Which of 12 point defects in crystals that contain sulfur has a change in volume per atom of 0.842 % within 0.080 % is determined by PBE+D3(BJ) calculations in the unnamed plane-wave code, one candidate at a time. Earlier calculations give the distance to the site's neighbours of each candidate, listed below.

```
candidate,crystal structure,defect,mean distance to neighbours (Å)
WMoSe2S2,P3m1,"As-doped, cell of 36 atoms",2.531
HfNbSnS6,P3m1,"Ti-doped, cell of 36 atoms",2.445
PdS2,Pbca,"Au-doped, cell of 24 atoms",2.444
HfSn2SeS5,P3m1,"Cl-doped, cell of 36 atoms",2.748
SnS2,CdI2 type,"N-doped, +1.6% biaxial strain in the (0001) plane, cell of 27 atoms",2.222
WMo3S8,Pmm2,"P-doped, cell of 24 atoms",2.416
WMo3Se4S4,Cm,8.33% V,2.393
Hf2Se3S,P3m1,"Br-doped, cell of 24 atoms",2.787
NbWSe2S2,Cm,"Sb-doped, cell of 36 atoms",2.838
TaW2MoS8,Pmm2,"Cl-doped, cell of 24 atoms",2.488
ZrTiS4,P-3m1,"Ga-doped, cell of 24 atoms",2.470
NbW2MoS8,Pmm2,"As-doped, cell of 48 atoms",2.546
```

The choice is guided by earlier results for point defects in crystals that contain sulfur: where the distance to the site's neighbours is larger, the change in volume per atom is mostly larger as well.

1. The change in volume per atom of As-doped WMoSe2S2, the first candidate, comes out as -0.144 %.
2. The result is too low. Next is Br-doped Hf2Se3S, whose distance to the site's neighbours is larger (2.787 Å), giving 0.887 %.

The result is within tolerance, and the search ends with this crystal after two runs.